## Searching crystals that contain nitrogen for a given minimum direct gap

For 11 crystals that contain nitrogen I look for a minimum direct gap of 0.4 eV, allowing 0.1 eV. The minimum direct gap is calculated in VASP with HSE06, one candidate after another. Before these calculations I relaxed the crystal structures with a different method, r2SCAN.

For every candidate I already have the mean atomic mass, as the following table shows.

```json
[
  {"candidate": "SiGe5N8", "structure": "Pm", "mean atomic mass (u)": 35.9},
  {"candidate": "YSc2InN4", "structure": "Cmmm", "mean atomic mass (u)": 43.7},
  {"candidate": "Si3Sn3N8", "structure": "P-6", "mean atomic mass (u)": 39.5},
  {"candidate": "In6AsN5", "structure": "P31m", "mean atomic mass (u)": 69.5},
  {"candidate": "MgCN2", "structure": "R-3m", "mean atomic mass (u)": 16.1},
  {"candidate": "YSc2AlN4", "structure": "Pmm2", "mean atomic mass (u)": 32.7},
  {"candidate": "Ga5BN6", "structure": "R3", "mean atomic mass (u)": 37.0},
  {"candidate": "Sc3AlInN5", "structure": "R3m", "mean atomic mass (u)": 34.7},
  {"candidate": "InAlN2", "structure": "Cm", "mean atomic mass (u)": 42.5},
  {"candidate": "Sc3AlInN5", "structure": "Imm2", "mean atomic mass (u)": 34.7},
  {"candidate": "Ga2InN3", "structure": "Imm2", "mean atomic mass (u)": 49.4}
]
```

Earlier results for crystals that contain nitrogen show that those with a higher mean atomic mass mostly have a smaller minimum direct gap, and I use this to guide the choice.

For Sc3AlInN5 (Imm2), the first candidate, the result is 2.2 eV.

That is too high, so I turn to a crystal with a higher mean atomic mass: Ga2InN3, whose mean atomic mass is 49.4 u. It gives 1.9 eV.

Since the result lies above the target, I choose a candidate with a higher mean atomic mass. It is In6AsN5 (69.5 u), and the result is 0.4 eV.

This crystal meets the target of 0.4 eV, so the search ends here.